The aim is to find the biaxial strain in the (0001) plane at which the maximum zone-centre phonon frequency without LO shift of VB2 (P6/mmm) reaches 969.04 cm⁻¹, within 5.00 cm⁻¹. Calculations with r2SCAN in VASP 6.6.1 answer this. Only the settings -2.4, -1.6, -0.8 and 0 % are accessible in the calculations.

A first calculation is made at −1.6 %. It yields 1000.09 cm⁻¹. The result lies above the target. To find the direction, a second run follows at −0.8 %, giving 968.00 cm⁻¹. With this result, the target of 969.04 cm⁻¹ is met within the tolerance. The search is complete.